Target volume per atom of Zr3CN (R-3): scan over strain along [0001] under uniaxial stress

We searched for the strain along [0001] under uniaxial stress that brought the volume per atom of Zr3CN (R-3) to 14.86 Å³, within 0.01 Å³, using r2SCAN calculations in the unnamed plane-wave code. Only the settings -1.6, -0.8, 0, +0.8 and +1.6 % were accessible to the calculations.

Starting at 0 %, the calculation returned 14.97 Å³. Because stretching a crystal usually gives it more volume, a value that was too high pointed towards −0.8 %. The run at −0.8 % gave 14.90 Å³. The last two runs, joined by a straight line, pointed to about −1.26 %. The next run was therefore made at −1.6 %, the nearest available setting, and gave 14.84 Å³. The results for −1.6 % and −0.8 % lay on opposite sides of 14.86 Å³, and these two settings are next to each other in the list, so no further setting was left to try. Neither result was within the tolerance. The closest was −1.6 %, giving 14.84 Å³, and a straight-line estimate between them came to about −1.33 %.